## Screening crystals that contain aluminium for a target formation energy

We seek a crystal with a formation energy of -2.999 eV/atom, within 0.100 eV/atom, among 11 crystals that contain aluminium. Each candidate is calculated in turn with SevenNet-0, using SevenNet.

For each candidate, earlier calculations provide the volume per atom. They are summarised below.

```
candidate    structure  volume per atom (Å³)
AlIn3Ni2Cu2       I4mm                15.500
Al4B4P7N            Cm                14.645
AlB2BiO6            C2                14.732
NbAlO4         P-42_1m                11.101
AlBSbAs             Pm                20.551
SrHfAl2O6        I-42m                10.334
HfAl8Co4        I4/mmm                13.793
Al3InBP5            Cm                19.615
Al2In3BP6           Cm                21.491
LaAlO3          I4/mcm                11.133
Al3NiCuIr         Cmcm                13.507
```

Earlier results for crystals that contain aluminium show that a larger volume per atom mostly goes with a higher formation energy. This trend guides the choice of candidates.

1. First, AlB2BiO6 is examined. Its formation energy is -2.352 eV/atom.
2. The value exceeds the target, so the search moves to a smaller volume per atom. The next candidate, HfAl8Co4, has 13.793 Å³. It yields -0.551 eV/atom.
3. For HfAl8Co4, the value moved the wrong way. The volume per atom alone does not determine the result. Further candidates are examined. Since the result is too high, a candidate with a smaller volume per atom is chosen. SrHfAl2O6 has a volume per atom of 10.334 Å³ and gives -3.063 eV/atom.

This crystal meets the target of -2.999 eV/atom within the tolerance. Three runs were needed in total.